Which biaxial strain in the (001) plane brings YNbZnPt (Pm) to the wanted in-plane stress?

This report tracks a search: we vary the biaxial strain in the (001) plane for YNbZnPt (Pm) until its in-plane stress reaches -0.700 GPa within 0.100 GPa, calculating with PBE in VASP. We restrict the search to -1, -0.5, +0.5 and +1 %, since the setup allows runs at these settings only.

The first result is -1.335 GPa, at -1 %. The last run leaves the value too low. It is known that more stretching needs more tensile stress. Accordingly, the next run takes -0.5 %, giving -0.676 GPa. We meet the target of -0.700 GPa at -0.5 %, with -0.676 GPa. This takes two runs altogether.